Finding the biaxial strain in the (111) plane that sets the in-plane stress of Si (diamond)

The question is at which biaxial strain in the (111) plane the in-plane stress of Si (diamond) reaches -3.9 GPa, within 0.6 GPa. Calculations with LDA in ABINIT answer it. Runs are available only at -2.4, -1.2, +1.2 and +2.4 %.

The first setting is +1.2 %. It gives 2.6 GPa.

So far the result is too high. Because more stretching needs more tensile stress, the search moved to -2.4 %. That run gave -5.7 GPa.

The last two runs, joined by a straight line, point to about -1.6 %. The next run is at -1.2 %, the nearest setting. It gives -2.8 GPa.

No setting meets the target of -3.9 GPa. The two neighbouring settings -2.4 % and -1.2 % give results on either side of it. Both miss the tolerance. The best available setting is -1.2 %, which gives -2.8 GPa. Linear interpolation puts the target near -1.7 %.